Screening crystals that contain arsenic for a crystal with a given band gap

Which of 11 crystals that contain arsenic has a band gap of 0.56 eV, within 0.05 eV? We answer this by calculating candidates one by one with LDA in Elk 10.4.9. These calculations start from structures previously relaxed with PBEsol. The candidates and their known mean atomic mass are these:

| candidate | mean atomic mass (u) |
|---|---|
| BAs (zinc blende) | 42.87 |
| WSiAs (P4/nmm) | 95.62 |
| Hg2AsBr (P3m1) | 139.00 |
| CaMgAsCl (Pmm2) | 43.69 |
| GaAs (wurtzite) | 72.32 |
| GaAlAs2 (P-4m2) | 61.64 |
| Ca3AsCl3 (Pm-3m) | 43.07 |
| AlGaAsP (Pmm2) | 50.65 |
| Al4Sb2AsP (P-42m) | 57.17 |
| AlBBiAs (P3m1) | 80.42 |
| AlTlAsP (P3m1) | 84.31 |

The choice is guided by a trend seen in earlier results for crystals that contain arsenic: a higher mean atomic mass mostly comes with a smaller band gap.

The first candidate is AlTlAsP, and its band gap comes out as 0.00 eV.

Since the result is too low, we move to Al4Sb2AsP, whose mean atomic mass of 57.17 u is lower. Its result is 0.59 eV.

That settles the search: this crystal is the one that was looked for.